The aim of this experiment is to find the biaxial strain in the (0001) plane at which SiC (R3m) has a volume per atom of 10.350 Å³, with a tolerance of 0.020 Å³. The runs use Tersoff in LAMMPS 22 Jul 2025. We can perform runs at -0.8, 0, +0.8 and +1.6 %, but at no other settings.

At +0.8 %, the starting point, the calculation gives 10.503 Å³.

Because stretching a crystal usually gives it more volume, a result that is too high tells us which side to search next. The protocol takes 0 % and obtains 10.355 Å³.

With this the target of 10.350 Å³ is met within the tolerance, and the search is complete.